For SnTe (rock salt), we seek the biaxial strain in the (001) plane at which the strain normal to the plane comes to 0.04 % within 0.01 %, using PBEsol calculations in ABINIT 10.8.3. Calculations are available only at -3, -1.5, +1.5 and +3 %, so the answer must be chosen from these settings.

At +3 %, the starting point, the result is -0.05 %.
It is known that a crystal that is stretched in a plane usually gets thinner across it. The present value is too low, so the search moves to -1.5 % and obtains 0.03 %.
This agrees with the target of 0.04 % within the tolerance, so the search ends after two runs.